Which of 8 crystals of space group P-6m2 that contain tin has a maximum zone-centre phonon frequency without LO shift of 190.6 cm⁻¹, within 1.0 cm⁻¹? Runs with MACE-MPA-0 in MACE test one candidate at a time.

Earlier calculations give the bulk modulus of each candidate. The table lists them.

| candidate | bulk modulus (GPa) |
|---|---|
| Ni3Cu3Sn2 | 129 |
| Cu3Pd3Sn2 | 114 |
| Ti12Zn2TlSn | 112 |
| Ti12In2TlSn | 111 |
| Cu2SnBi | 65 |
| Fe3Mo3Sn2 | 118 |
| Ni3Ag3Sn2 | 100 |
| InAg6Sn | 64 |

Earlier data on crystals of space group P-6m2 that contain tin: bulk modulus and maximum zone-centre phonon frequency without LO shift mostly rise together. So a higher bulk modulus points to a higher maximum zone-centre phonon frequency without LO shift. This guides the selection. Run 1 is for Ni3Ag3Sn2. It gives 184.7 cm⁻¹. This is too low. The next choice is Ti12In2TlSn, whose bulk modulus is higher, at 111 GPa. It gives 190.2 cm⁻¹. It matches 190.6 cm⁻¹ within the tolerance. The search ends with this crystal.